Using GPAW 26.7.0 and HSE06@PBE, the electron affinity of 13 films that contain sulfur is calculated candidate by candidate until one reaches 4.07 eV within 0.09 eV. Before these calculations, all structures were relaxed with a different method, PBEsol. Here are the candidates together with their band gap, taken from earlier calculations.

| candidate | crystal structure | film | band gap (eV) |
|---|---|---|---|
| CaZrS3(010) | Pnma | 7.4 Å | 2.37 |
| K4C4S3N4O(010) | – | 13 Å, O at the surface | 5.32 |
| BiSI(010) | Pnma | 8.3 Å | 2.77 |
| CdS(110) | – | 10 Å, S at the surface | 2.49 |
| MgS(001) | – | 10 Å, Mg at the surface | 4.01 |
| Zn3SeS2(010) | Imm2 | 11.6 Å | 3.10 |
| Zr3Si3S4O8(001) | – | 8 Å, S at the surface | 2.42 |
| BaCaS2(11-20) | R-3m | 6.3 Å | 2.51 |
| LiGaSeS(100) | Pmn2_1 | 9.7 Å | 2.95 |
| BaZrS3(100) | Pnma | 14.2 Å | 2.28 |
| ZnS(110) | zinc blende | 17.1 Å | 3.53 |
| B2CS(11-20) | R3m | 8.7 Å | 1.45 |
| Y2SO2(11-20) | P-3m1 | 3.8 Å | 3.86 |

Earlier results for films that contain sulfur show that those with a larger band gap mostly have a smaller electron affinity. This guides the choice of the next candidate.

1. To start, we take BaZrS3(100), which gives 4.28 eV.
2. To bring the value down, CdS(110) is calculated (band gap 2.49 eV, larger): 4.11 eV.

That result matches the target of 4.07 eV, and the search stops after two runs.